Finding the right share of Ga replaced by In for a chosen density in Ga4Sb3P (Amm2)

The question is simple: for which share of Ga replaced by In does the density of Ga4Sb3P (Amm2) come to 5.472 g/cm³, within a margin of 0.009 g/cm³? Calculations with PBEsol in VASP supply the answer. Only certain settings are open to the calculations here, namely 0, 25, 50, 75 and 100 %.

We begin at 25 %, which yields 5.385 g/cm³.
Too low, then. Since one result says nothing about the direction of change, a further run follows at 50 %, producing 5.447 g/cm³.
That moved in the right direction but fell short, so we go further, to 75 %, and get 5.471 g/cm³.
This falls within the tolerance of the target, and the search ends after three runs.